We want to find the strain along [1-100] under uniaxial stress at which ZrMoN2 (P-6m2) attains a transverse strain of 0.31 %, to within 0.03 %. This is done with a series of calculations using PET-OMAD-S in UPET. For this question we are restricted to runs at -1, -0.5, +0.5 and +1 %.

At +0.5 %, the initial run gives a value of −0.16 %.

The result up to this point is too low. It is known that a crystal that is stretched in one direction usually shrinks across it, so the setting has to be shifted accordingly, and with −1 % the calculation gives 0.33 %.

With this result inside the tolerance, the search stops, having taken two runs in total.

By interpolating between the results, we estimate that 0.31 % exactly would correspond to about −0.939 %.